# Finding a target minimum direct gap within crystals that contain aluminium

Using LDA in SIESTA 5.4.2, I calculate the minimum direct gap of 13 crystals that contain aluminium one at a time until one gives 1.970 eV within 0.080 eV.

Earlier calculations provide the volume per atom for each candidate, as follows.

| candidate | structure | volume per atom (Å³) |
|---|---|---|
| LiAl2AgTe4 | I-4 | 29.00 |
| Al2PN | Cm | 14.49 |
| Al2In3As3P2 | R3m | 24.61 |
| Al3Ga4As7 | P1 | 22.55 |
| MgAl2O4 | Imma | 9.09 |
| Al2CuAsTe2 | I-4m2 | 25.06 |
| Al2SeS2 | P-3m1 | 21.35 |
| AlAgO2 | P6_3/mmc | 10.71 |
| Sc2AlInN4 | P2/m | 10.66 |
| Al2Se3 | P-3m1 | 21.07 |
| AlBiO3 | R3m | 10.65 |
| AlGa2Ag3O6 | C2/m | 11.33 |
| Al2GaInN4 | Amm2 | 11.62 |

For crystals that contain aluminium, a larger volume per atom has mostly gone with a smaller minimum direct gap in earlier results, and this guided my choice.

Starting with Al2CuAsTe2, I obtain a minimum direct gap of 0.921 eV. The last result falls short, so I turn to Al2Se3, whose volume per atom of 21.07 Å³ is smaller. This gives 1.093 eV. Since the value is below the target, I choose Al2PN, whose volume per atom is smaller at 14.49 Å³. Its result is 0.644 eV. The result for Al2PN moved away from the target, against the rule of thumb, so the volume per atom is not all that counts. I continue the search. To bring the value up, I pick MgAl2O4, with a smaller volume per atom (9.09 Å³), and get 4.924 eV. A linear estimate gives a volume per atom of about 12.82 Å³. The nearest remaining candidate is Al2GaInN4 with 11.62 Å³, and its result is 1.984 eV. With this result, the search is complete. This is the crystal I was after.